Our task is to find the pressure at which CsPbI2Br (P4/mmm) has a minimum direct gap of 0.37 eV, within 0.03 eV. We shall do this by running LDA calculations in CP2K 2026.2. You cannot pick any setting you like, though. A run can be carried out at 0, 1, 2 and 4 GPa only.

We begin at 0 GPa, which gives 0.93 eV.

Our first run sat at one end of the range of settings, and the value it gave was too high. The only way forward is towards the other end, so we try 2 GPa next and obtain 0.63 eV.

A linear estimate from the last two runs points to about 3.7 GPa. The nearest setting we can use is 4 GPa, and it gives 0.36 eV.

That falls within the tolerance, and the search is complete.